Dependence of the maximum zone-centre phonon frequency without LO shift of Bi2BrClO2 (single layer) on biaxial strain in its plane

A target maximum zone-centre phonon frequency without LO shift of 541 cm⁻¹, with a tolerance of 2 cm⁻¹, is set for Bi2BrClO2 (single layer). The required biaxial strain in its plane is located by calculations with PBEsol in Quantum ESPRESSO. The available settings are limited to -2, -1, 0, +1 and +2 %.

The initial calculation is performed at +2 % and yields 501 cm⁻¹. The first run was made at one end of the available settings, and its value was too low. Only settings on one side remain, so 0 % was run next. It gave 521 cm⁻¹. A linear estimate from the last two runs places the target at about −2.0 %. The run is made at −2 %, the nearest available setting, and gives 542 cm⁻¹. This is within the tolerance, and the search ends after three runs.